**Finding the share of Ga replaced by Gd that gives Ga2O3 (C2/m) a chosen formation energy**

We want to find the share of Ga replaced by Gd at which Ga2O3 (C2/m) has a formation energy of -2.223 eV/atom, give or take 0.080 eV/atom. To do so, we run calculations with PBEsol in the unnamed plane-wave code. The calculations can only be carried out at a fixed set of settings, namely 0, 25, 50, 75 and 100 %.

The search opens at 0 %, with a result of -1.933 eV/atom. The first run already used a setting at one end of the available range, and its result came out too high. That leaves only settings on one side to try, so the next run uses 25 %. It gives -2.255 eV/atom. The target of -2.223 eV/atom has now been reached closely enough, and the search finishes after two runs. An interpolation between the runs suggests that the value would be exactly -2.223 eV/atom at about 22.5 %.